Here the goal is a minimum optical phonon frequency of 195 cm⁻¹, to within 4 cm⁻¹, among 10 crystals of space group Amm2 that contain boron. I did the calculations one by one with PET-OMat-S in UPET 0.3.1.

The table below lists the bulk modulus of every candidate, as known from earlier calculations.

```
candidate  bulk modulus (GPa)
Co3Ni5B4                257.0
CrCoB2                  281.8
FePtB2                  231.9
TiCrMo2B4               259.1
VWB2                    294.7
FePdB2                  221.2
Ti6BC3                  189.0
Fe3Co5B4                242.4
Al2B2AsP3               106.1
VMoB2                   281.5
```

In earlier results for crystals of space group Amm2 that contain boron, the ones with a higher bulk modulus mostly had a higher minimum optical phonon frequency, which is what I used here.

First I calculated Al2B2AsP3 and got 101 cm⁻¹.

To bring the value up, FePdB2 is chosen for its higher bulk modulus (221.2 GPa). Result: 155 cm⁻¹.

The value is too low, so TiCrMo2B4 is tried next for its higher bulk modulus of 259.1 GPa. It gives 195 cm⁻¹.

So this is the crystal I was looking for.